### Tuning the mean nearest-neighbour distance of NaNbS2 (P6_3/mmc) by thickness of a film with (10-10) faces

For NaNbS2 (P6_3/mmc), we seek the thickness of a film with (10-10) faces giving a mean nearest-neighbour distance of 2.5493 Å, with a tolerance of 0.0010 Å, from PBE calculations carried out in GPAW. Calculations are available only at 5.9, 8.9, 11.8 and 14.8 Å.

At 14.8 Å, the first calculation yields 2.5550 Å. The first run sat at the edge of the available settings and exceeded the target. The search therefore moved inward to 11.8 Å, where the result was 2.5497 Å. The result meets the target of 2.5493 Å within the tolerance, ending the search after two runs.